The question is at which biaxial strain in the (001) plane the mean nearest-neighbour distance of Na3SbSe4 (I-43m) reaches 2.7563 Å, within 0.0009 Å, and SevenNet-0 calculations in SevenNet 0.13.0 are used to find it. Runs are only possible at -2.4, -1.2, 0, +1.2 and +2.4 %, so the answer has to come from one of those settings.

The search begins at 0 %, which gives 2.7458 Å.
At this point the result is too low. We know that stretching a crystal usually moves its atoms apart, so the search moves to +1.2 %, and that run gives 2.7510 Å.
From a straight line through the last two runs, the target should be met at around +2.4 %. The closest setting is +2.4 %, and it gives 2.7566 Å.
That is within the tolerance of the target, so the search stops here.

For reference, here are all the runs described above, in the order I made them:

| strain (%) | mean nearest-neighbour distance (Å) |
|---|---|
| 0 | 2.7458 |
| 1.2 | 2.7510 |
| 2.4 | 2.7566 |